The question is at which pressure the lattice parameter a of Co3IrSi3Ge (R3) reaches 6.3397 Å, within 0.0030 Å. We answer it with PBEsol calculations in VASP 6.6.1. Only the settings 0, 1.5, 3, 4.5 and 6 GPa can be used here, so any value in between has to be judged from these runs.

Starting at 0 GPa, we obtain 6.3786 Å.

At this point the result is too high. It is known that pressure usually shortens the lattice parameters. Following that, the next run uses 1.5 GPa, and the value there is 6.3646 Å.

The last two runs suggest, by a straight line, a setting of about 4.2 GPa. At 4.5 GPa, the closest available, the result is 6.3376 Å.

That meets the target within the tolerance, which ends the search after three runs.

All of the runs discussed so far are summarised below, in the order in which they were performed.

| pressure (GPa) | a (Å) |
|---|---|
| 0 | 6.3786 |
| 1.5 | 6.3646 |
| 4.5 | 6.3376 |